Volume per atom of ZrS2 (CdI2 type) as a function of biaxial strain in the plane normal to [001]

The question addressed here is at which biaxial strain in the plane normal to [001] the volume per atom of ZrS2 (CdI2 type) comes to 22.88 Å³ within 0.02 Å³. Calculations with r2SCAN+rVV10 in the unnamed plane-wave code provide the answer. Runs can be carried out at -1.56, 0, +0.15, +0.52 and +4.99 %, and at no other setting.

The first run, at 0 %, gives 22.84 Å³.

It is known that stretching a crystal usually gives it more volume. As the result so far is too low, the search moves to +0.52 %, where the value is 23.02 Å³.

The last two runs, joined by a straight line, point to roughly +0.12 %. At +0.15 %, the closest setting that can be used, the result is 22.89 Å³.

The run at +0.15 % gives 22.89 Å³, which meets the target of 22.88 Å³. The search required three runs.